Problem: find the strain along [100] under uniaxial stress at which the minimum direct gap of Y2ScAlGaN5 (Cm) reaches 1.297 eV within 0.008 eV. The minimum direct gap is calculated with PBEsol in VASP. Only the settings -1.5, -0.75, 0, +0.75 and +1.5 % can be computed.

At 0 % the calculation yields 1.358 eV. Too high. With one point the direction is undetermined, so the next run is at +0.75 %: 1.315 eV. The last step moved in the right direction but not far enough, so the next run is at +1.5 %, further on. It gives 1.273 eV. The target 1.297 eV is bracketed by the results for the adjacent settings +0.75 % and +1.5 %, and neither result is within the tolerance. Of the two, +0.75 % comes closer, at 1.315 eV. Interpolating linearly, the target would be reached near +1.07 %.